## Adjustment of strain along [0001] under uniaxial stress to meet a static permittivity specification for Ca2HN (P-3m1)

To find the strain along [0001] under uniaxial stress that brings the static permittivity of Ca2HN (P-3m1) to 15.9 (within 0.1), a series of PBEsol calculations was run in VASP. Runs are available only at -3, -2, -1 and 0 %.

A first calculation at 0 % returns 17.2.

The first run used the setting at one end of the range, and its value came out too high. Only settings on one side remain, so −1 % is next. It gives 16.7.

Drawing a straight line through the last two results puts the target near −2.6 %. At −3 %, the nearest setting available, the result is 15.9.

The result meets the target (15.9) within tolerance. Search complete.